**Screening crystals that contain aluminium by mean nearest-neighbour distance**

This search goes through 10 crystals that contain aluminium looking for a mean nearest-neighbour distance of 2.3994 Å within 0.0200 Å. The mean nearest-neighbour distance of each candidate comes from a separate rSCAN calculation in GPAW. The table below lists the mean atomic mass of each candidate, which is already known.

```
candidate  structure  mean atomic mass (u)
Al2Ni          P-3m1                  37.6
GaAlN2          P3m1                  31.2
ScAlN2          P3m1                  25.0
TaAl         WC type                 104.0
ScAl2GaO6         Cm                  26.5
AlCo2Si2       P-3m1                  40.2
AlN        NiAs type                  20.5
Al2AsP            Cm                  40.0
Al3GaP4        P-43m                  34.3
Al2GaInN4       P3m1                  36.8
```

Earlier results for crystals that contain aluminium show that those with a higher mean atomic mass mostly have a larger mean nearest-neighbour distance. This guides which candidate to try next. To begin, we calculate TaAl and obtain 2.8582 Å. Above target. Going to a lower mean atomic mass, we calculate Al2AsP (40.0 u) and get 2.3923 Å. The result lies within the tolerance, which makes this crystal the answer.